### Selection of a crystal by minimum direct gap from crystals that contain lead

This search looked for a crystal among 9 crystals that contain lead whose minimum direct gap came to 1.7 eV within 0.1 eV, calculating each candidate in turn with WC in PySCF 2.15.1. The geometries used here came from an earlier relaxation with r2SCAN.

The mean atomic mass was already known for every candidate, as listed below.

| candidate | structure | mean atomic mass (u) |
|---|---|---|
| PbSe | rock salt | 143.1 |
| CdPbS2 | P3m1 | 95.9 |
| HfPbO3 | R3m | 86.7 |
| PbCl2 | Pnma | 92.7 |
| ZnPbO2 | P4mm | 76.1 |
| Zn2PbTe2Se | Cm | 112.0 |
| ZrSnPb2O6 | Amm2 | 72.0 |
| HfPbO3 | cubic perovskite | 86.7 |
| Pb3Te2Se | P-3m1 | 159.3 |

For crystals that contain lead, earlier results showed that the minimum direct gap was mostly smaller where the mean atomic mass was higher. The search made use of this.

The first candidate was HfPbO3 (R3m), with a minimum direct gap of 2.9 eV.

The value lay above the target. Zn2PbTe2Se, with a higher mean atomic mass of 112.0 u, was calculated next and gave 0.8 eV.

The linear estimate from the last two results pointed to a mean atomic mass of about 101.2 u, and CdPbS2, whose mean atomic mass was 95.9 u, came closest of the remaining crystals. It gave 1.8 eV.

The result matched the target of 1.7 eV within the tolerance, so this crystal was the one sought.